A target net spin moment per atom among crystals of space group P-4m2

Calculations with PBEsol in the unnamed plane-wave code are made one candidate at a time, to find which of 12 crystals of space group P-4m2 has a net spin moment per atom of 1.4 μB, within 0.1 μB.

The table below lists the density of states near the Fermi level of each candidate, taken from earlier calculations.

| candidate | DOS within 0.2 eV of the Fermi level (states/eV per atom) |
|---|---|
| RbAlCuN2 | 0.52 |
| ZnCuO2 | 0.64 |
| V3C2F | 0.87 |
| FeCo3Ni3Pt | 1.01 |
| Mn3FeNi3Pt | 1.07 |
| Fe2Co3Ni3 | 0.77 |
| TiTaO4 | 0.74 |
| Co3Ni3Ru2 | 1.57 |
| Sm2AgAuSb4 | 2.16 |
| Fe3Co2Pt3 | 0.92 |
| V2AgSb3 | 0.57 |
| FeNi3PtIr3 | 1.15 |

For crystals of space group P-4m2, earlier calculations suggest that the net spin moment per atom is mostly larger when the density of states near the Fermi level is higher. The choice of candidates follows that trend. Starting with FeCo3Ni3Pt, the calculation gives 1.2 μB. Since the value is below the target, FeNi3PtIr3 follows, its density of states near the Fermi level of 1.15 states/eV per atom being higher. It returns 0.4 μB. The result for FeNi3PtIr3 moved away from the target, against the rule of thumb, so density of states near the Fermi level is not all that counts. The search goes on. To bring the value up, a crystal with a higher density of states near the Fermi level is chosen: Sm2AgAuSb4, at 2.16 states/eV per atom. It gives 1.4 μB. This is the crystal the search was looking for, found after three runs.